Using rev-vdW-DF2 in VASP, we searched for the share of Sn replaced by In at which SnS (Pnma) has a distance to the site's neighbours of 2.72 Å, within 0.01 Å. Only 0, 6.25, 12.5 and 25 % are available as settings for the runs.

A first calculation at 0 % yields 2.68 Å.

An extreme setting was tried first. It gave a value that was too low, which left settings on one side only. The second run, with 12.5 %, gave 2.72 Å.

The target was 2.72 Å, and this result is within the tolerance. The search ended after two runs.